### Finding the strain along [11-20] under uniaxial stress that gives Bi2S3 (R-3m) the wanted transverse strain

Using PBE+D3(BJ) in GPAW, I search for the strain along [11-20] under uniaxial stress at which the transverse strain of Bi2S3 (R-3m) equals 0.36 %, within 0.07 %. I can only run the calculation at the following settings: -2, -1, +1 and +2 %.

I begin at -2 %, which gives 0.65 %.

My result is too high at this point. Since a crystal that is stretched in one direction usually shrinks across it, the next setting should be -1 %. It gives 0.33 %. This is within the tolerance, so the search ends here.